Here the question is which of 8 crystals with the rutile structure gives a band gap of 2.4 eV. A deviation of 0.1 eV is allowed. The band gap is calculated candidate by candidate, using r2SCAN+D3(BJ) in VASP. The mean nearest-neighbour distance of every candidate is known from earlier calculations. Here they are.

\begin{tabular}{lr}
\hline
candidate & mean nearest-neighbour distance (Å) \\
\hline
MoO2 & 1.995 \\
TeI2 & 2.986 \\
CO2 & 1.167 \\
SnO2 & 2.055 \\
TeCl2 & 2.629 \\
GeO2 & 1.885 \\
SeI2 & 2.803 \\
SI2 & 2.691 \\
\hline
\end{tabular}

Earlier results cover crystals with the rutile structure. In them, the band gap is mostly smaller where the mean nearest-neighbour distance is larger. This helps decide which candidate to try.

The search begins with TeI2. The band gap is 0.9 eV. The result is below the target. A crystal with a smaller mean nearest-neighbour distance is needed. TeCl2 has a mean nearest-neighbour distance of 2.629 Å, and it gives 1.1 eV. That is too low. So the next crystal should have a smaller mean nearest-neighbour distance. The choice is SnO2, with a mean nearest-neighbour distance of 2.055 Å. It gives 1.8 eV. The value is too low. The next crystal, GeO2, has a smaller mean nearest-neighbour distance: 1.885 Å. It gives 2.4 eV. The search ends here. This crystal is the one sought.